**Finding the share of In replaced by Ga that gives InSe (single layer) a chosen lattice parameter a**

Problem: find the share of In replaced by Ga for which the calculated lattice parameter a of InSe (single layer) lies within 0.010 Å of 3.798 Å. Method: PBEsol, in the unnamed plane-wave code. Only the following settings are available for runs: 0, 25, 50, 75 and 100 %.

The run at 25 % comes first and gives 3.928 Å. The value is above the target. With only one run we do not yet know the direction, so we try 75 % and obtain 3.802 Å. This result is close enough to the target of 3.798 Å, and we stop here after two runs.